Selecting the biaxial strain in the (0001) plane for a given mean nearest-neighbour distance in Ca3BBr3N2 (R32)

The aim is to determine the biaxial strain in the (0001) plane at which the mean nearest-neighbour distance of Ca3BBr3N2 (R32) reaches 2.214 Å to within 0.001 Å. The question is addressed through calculations with PET-MAD-S 1.6 in UPET. Runs were possible at 0, +1, +2 and +3 % only, and the discussion below is confined to these settings.

The search begins at 0 %, where the result is 2.211 Å. At +2 %, the calculation gives 2.217 Å. This setting was selected because the preceding value was too low and because stretching a crystal usually moves its atoms apart. A linear estimate based on the last two runs places the target near +1.0 %. The closest setting that can be used is +1 %, and there the result is 2.214 Å. This is sufficiently close to the target value of 2.214 Å, and the search ends here.